The task is to find the pressure at which TaPtS4 (P2/m) has a lattice parameter b of 3.5308 Å, to within 0.0008 Å. The calculations use optB88-vdW in CP2K. Keep in mind that runs exist only for 0, 0.5, 1 and 1.5 GPa, so the answer must be one of these settings.

We begin at 0 GPa, where the calculation gives 3.5361 Å. The value so far is too high. Since pressure usually shortens the lattice parameters, the next setting to try is 1 GPa, which gives 3.5255 Å.

A straight line through the last two runs reaches the target at about 0.50 GPa. The nearest available setting is 0.5 GPa, which gives 3.5309 Å. The value is within the tolerance, which completes the search after three runs.

Each run mentioned above appears in the table below, listed in the order of execution.

| pressure (GPa) | b (Å) |
|---|---|
| 0 | 3.5361 |
| 1 | 3.5255 |
| 0.5 | 3.5309 |